We want the pressure at which TaNbC2 (P-6m2) has a lattice parameter c of 4.360 Å, to within 0.004 Å. To find it we run r2SCAN in VASP at several settings. Calculations can be done at 0, 5, 10 and 20 GPa, and at no other setting.

The first run, at 0 GPa, gives 4.440 Å. The value so far is too high. Since pressure usually shortens the lattice parameters, the next setting to try is 10 GPa, which gives 4.396 Å. A linear estimate from the last two runs points to about 18.2 GPa. We run at the closest available setting, 20 GPa, and get 4.358 Å. This is close enough to the target of 4.360 Å, and the search stops after three runs.